**Matching a required formation energy within a set of crystals that contain magnesium**

The search covers 13 crystals that contain magnesium and stops at one whose formation energy is −1.8974 eV/atom, within 0.1000 eV/atom. Calculations use PBE in VASP, one candidate per run. For each candidate, the mean nearest-neighbour distance is already known from earlier calculations:

```
candidate,structure,mean nearest-neighbour distance (Å)
BaMgC2O6,R-3c,1.53
MgCuNCl,I-4m2,2.12
MgZnF4,Cmmm,2.03
Mg2PdPt,C2/m,2.72
MgCdSn2Se4,Cmmm,2.90
Mg2Ge2Te3Se,P4/mmm,2.87
Mg2HgAsP,P3m1,2.70
MgCuF4,Cmmm,2.01
MgZn2O3,C2,1.99
Mg2HfGeO6,Cc,1.88
MgIrSb2,R3m,2.61
MgMoH2O5,P-1,1.54
MgHfTlAg,F-43m,3.01
```

Earlier results for crystals that contain magnesium show that those with a larger mean nearest-neighbour distance mostly have a higher formation energy. The search uses this to choose the next candidate.

The first run, for MgCuNCl, yields a formation energy of −0.1817 eV/atom.

Since the value is above the target, a crystal with a smaller mean nearest-neighbour distance is chosen next. This is BaMgC2O6, at 1.53 Å, and it gives −2.1984 eV/atom.

Linear estimate from the last two results: a mean nearest-neighbour distance of about 1.62 Å. Nearest candidate left: MgMoH2O5, with 1.54 Å, giving −1.9269 eV/atom.

The target is met by MgMoH2O5, at −1.9269 eV/atom, after three runs.